# Finding the right thickness of a film with (11-20) faces for a target surface energy in InAlN2 (R3m)

At which thickness of a film with (11-20) faces does the surface energy of InAlN2 (R3m) come to 1.529 J/m², within 0.004 J/m²? I tried to answer this with PET-OMAD-S calculations in UPET. Only the following settings could be computed: 5, 6.6, 8.3 and 9.9 Å.

I started at 9.9 Å and got 1.486 J/m².

Because I had started at an extreme setting and fallen short, there was only one direction left to go. I moved to 8.3 Å and obtained 1.520 J/m².

Still not there, although the trend is right. A step further, to 6.6 Å, gives 1.530 J/m².

That result lies within the tolerance, so three runs were all it took.